Crystals of space group R3m: a search by longitudinal speed of sound

The task is to find, among 12 crystals of space group R3m, a crystal whose longitudinal speed of sound is 3.479 km/s within 0.100 km/s. I run PET-OMat-S in UPET for one candidate after another.

The following table gives the known mean atomic mass of every candidate.

\begin{tabular}{lr}
\hline
candidate & mean atomic mass (u) \\
\hline
AlGa4P4N & 44.4 \\
MnCd4Te4Se & 109.4 \\
Cd2TeSe & 107.8 \\
ZnInAsSe & 83.5 \\
Li4NiHg2Sn & 75.8 \\
Al3CoNi & 39.7 \\
HfTiNb2C4 & 57.5 \\
VInGeC & 62.6 \\
Cu4SeC4S3N4 & 33.3 \\
ZrMoSiC & 56.8 \\
Zn4SnS5 & 54.1 \\
InHgPSe & 106.3 \\
\hline
\end{tabular}

I choose the candidates using a trend from earlier results: among crystals of space group R3m, the longitudinal speed of sound is mostly lower where the mean atomic mass is higher. I begin the search with Zn4SnS5 and obtain 4.877 km/s. Too high. The next candidate should have a higher mean atomic mass, so I pick ZnInAsSe (83.5 u), which gives 3.988 km/s. By a straight line through the two latest results, the target should lie at a mean atomic mass near 100.3 u. The remaining crystal closest to this is InHgPSe (106.3 u). Its result is 3.522 km/s. So this crystal is the one I wanted, and I stop here.